## Finding the biaxial strain in the (001) plane at which PrMnCo (Ima2) has the desired volume per atom

Runs with PBE in VASP were used to locate the biaxial strain in the (001) plane at which the volume per atom of PrMnCo (Ima2) equals 15.99 Å³ to within 0.02 Å³. Only -2.4, -1.2, 0 and +2.4 % are available as settings for the runs.

Starting at 0 %, the result is 15.89 Å³.

So far the value is too low. The next setting follows from the fact that stretching a crystal usually gives it more volume, which points to +2.4 %. Its result is 16.00 Å³. That result is within the tolerance of the target, which ends the search.